Which of 12 crystals of space group C222_1 has a band gap of 0.8 eV, within 0.1 eV? We calculate the band gap one candidate at a time with PBEsol in the unnamed code. The following table collects the mean nearest-neighbour distance of the candidates from earlier calculations.

```
candidate   mean nearest-neighbour distance (Å)
SnSe2                                    2.5504
AlIn2Sb3                                 2.7209
SiSe2                                    2.2891
AlGa2AsP2                                2.3762
GeSe2                                    2.3767
Se2C                                     1.9881
NaLiAl2O4                                1.8490
AlB2Sb3                                  2.3441
AlGaInP3                                 2.3970
AlGaInSb2P                               2.5556
AlGa2Sb3                                 2.6494
Ga2CuPSeS                                2.3140
```

Earlier results for crystals of space group C222_1 show that those with a larger mean nearest-neighbour distance mostly have a smaller band gap, and this guides the choice.

We start with GeSe2, which gives 1.0 eV. To bring the value down, we take AlGaInP3, a crystal with a larger mean nearest-neighbour distance of 2.3970 Å. The result is 1.5 eV. AlGaInP3 does not follow the rule of thumb: its result moves away from the target. Other factors besides mean nearest-neighbour distance play a part, and we keep searching. We are above the target and move to a larger mean nearest-neighbour distance: SnSe2, at 2.5504 Å, yields 0.7 eV. This is the crystal in question, and the search ends after three runs.